## Finding a wanted transverse speed of sound among crystals of space group P3m1 that contain selenium

Among 15 crystals of space group P3m1 that contain selenium, you look for a transverse speed of sound of 2.32 km/s, with a tolerance of 0.04 km/s. The calculations run one by one in LAMMPS with Stillinger-Weber.

For each candidate we already know the mean nearest-neighbour distance from previous calculations, as the table shows.

```
candidate,mean nearest-neighbour distance (Å)
Cd7HgSe8,2.620
Cd4Se3S,2.581
Zn2CdSe3,2.476
Zn4Hg2SeS5,2.386
Cd3Hg3Se5S,2.601
Cd3Hg3Te5Se,2.753
ZnCd7Se8,2.583
Cd2Hg2SeS3,2.540
CdHg2Te2Se,2.715
Zn8Se3S5,2.369
Cd8TeSe4S3,2.579
ZnCd5Se4S2,2.534
Cd5HgSe3S3,2.559
Zn6Cd2SeS7,2.368
Zn2CdHg3Se6,2.534
```

For crystals of space group P3m1 that contain selenium, previous calculations show that mean nearest-neighbour distance and transverse speed of sound mostly move in opposite directions. A larger mean nearest-neighbour distance thus points to a lower transverse speed of sound, and we choose accordingly.

ZnCd5Se4S2 comes first, with a transverse speed of sound of 2.49 km/s. The value is too high. Next is ZnCd7Se8, whose mean nearest-neighbour distance of 2.583 Å is larger, and the result is 2.32 km/s. The value is close enough to 2.32 km/s, so this crystal is the answer.